Candidates come from a set of 9 crystals that contain phosphorus, and PBE+D3(BJ) calculations in VASP give the maximum zone-centre phonon frequency without LO shift of each in turn until one reaches 373.2 cm⁻¹, within 10.0 cm⁻¹.

From earlier calculations, the mean nearest-neighbour distance of every candidate is already known:

| candidate | structure | mean nearest-neighbour distance (Å) |
|---|---|---|
| CdHgPCl | R3m | 2.55 |
| GaInP2 | P-4m2 | 2.42 |
| Al2AsP | R3m | 2.38 |
| SiPCl | Ima2 | 2.20 |
| B8AsPN6 | Pmm2 | 1.52 |
| Mg2PCl | R3m | 2.45 |
| AlPTe2S2 | C2 | 2.25 |
| ZrPtP2Cl2 | Pm | 2.39 |
| BaPbPI | Pmm2 | 2.97 |

Among crystals that contain phosphorus, a larger mean nearest-neighbour distance mostly goes with a lower maximum zone-centre phonon frequency without LO shift, according to earlier results. The search uses this to choose among the candidates.

1. First, we calculate AlPTe2S2 and obtain 510.5 cm⁻¹.
2. To bring the result down toward the target, we choose a larger mean nearest-neighbour distance: Al2AsP with 2.38 Å, giving 424.4 cm⁻¹.
3. We next calculate Mg2PCl, whose mean nearest-neighbour distance of 2.45 Å lies nearest to the estimate of about 2.46 Å from a straight line through the last two results. It gives 405.9 cm⁻¹.
4. The result lies above the target. We move to a larger mean nearest-neighbour distance and take CdHgPCl (2.55 Å), which yields 288.3 cm⁻¹.

Based on the completed runs and the rule that guides the search, the wanted crystal should show mean nearest-neighbour distance between 2.45 Å and 2.55 Å. None of the untried candidates lies in that window, so the search closes here. The nearest value belongs to Mg2PCl, which gives 405.9 cm⁻¹.